Calculations with PET-MAD-S 1.6, run in UPET, were set up to find the biaxial strain in the (001) plane at which the mean nearest-neighbour distance of CoSi2 (fluorite) reached 2.3091 Å, give or take 0.0009 Å. Only a fixed set of settings was available for the simulations: -1.6, -0.8, 0, +0.8 and +1.6 %.

The search began at 0 %, which gave 2.2991 Å. The value so far was too low. Since stretching a crystal usually moves its atoms apart, the next run used +1.6 %, which gave 2.3093 Å. The search stopped at +1.6 %, where the value of 2.3093 Å met the target. It had taken two runs. An interpolation between the runs put the exact value of 2.3091 Å at about +1.569 %.